### Target lattice parameter a for LiCuS (half-Heusler), varying the pressure

This search looks for the pressure that brings the lattice parameter a of LiCuS (half-Heusler) to 5.33 Å, within 0.01 Å, using r2SCAN+D3(BJ) in the unnamed code. We can run at 0, 4, 8 and 12 GPa, nothing in between.

First run at 0 GPa gives 5.48 Å. Current result too high, and pressure usually shortens the lattice parameters, so the search moves to 4 GPa. Result: 5.40 Å.

The last two runs give a linear estimate of about 7.5 GPa. Nearest available: 8 GPa, with 5.33 Å. Target reached within the tolerance after three runs, so no further runs are needed.